## Screening crystals that contain niobium for a target value of volume per atom

Which of 10 crystals that contain niobium has a volume per atom of 12.04 Å³, within 0.10 Å³? Calculations with PBE+U in VASP answer this, one candidate at a time. The candidates are listed below together with their mean atomic mass, which is known already.

```
candidate,structure,mean atomic mass (u)
EuNb2Sb2O9,Cmc2_1,52
LiNbFeO4,P4_322,31
Nb2VCoO8,Cmm2,35
Nb2Zn2Fe2O9,Cc,38
Nb2Zn2Co2O9,P-3c1,39
Ba2NbFeO6,Fm-3m,52
NbCoO4,C2/m,36
Ca2NbMnO6,P2_1/c,32
K2GdNb5O15,Cmmm,41
Nb2MnInO8,C2/c,40
```

For crystals that contain niobium, earlier results suggest a simple guide: a higher mean atomic mass usually comes with a larger volume per atom. The choice of candidates follows this rule.

For the first candidate, NbCoO4, the volume per atom is found to be 12.20 Å³. This is too high, so a crystal with a lower mean atomic mass comes next: Ca2NbMnO6, whose mean atomic mass is 32 u. It gives 12.09 Å³. This is the crystal that was sought, and the search ends here.